The question here is at which share of O replaced by C the lattice parameter a of PbO2 (rutile) reaches 5.015 Å, within 0.004 Å. We answer it with PBEsol calculations in the unnamed code. You can choose from 0, 3.12, 6.25 and 12.5 %. Other settings cannot be run.

Running at 12.5 % first, we obtain 5.074 Å.

With the first run at the end of the range already too high, every remaining candidate lies on one side. The workflow picks 3.12 % and obtains 5.017 Å.

This is within the tolerance of the target, so the search stops here.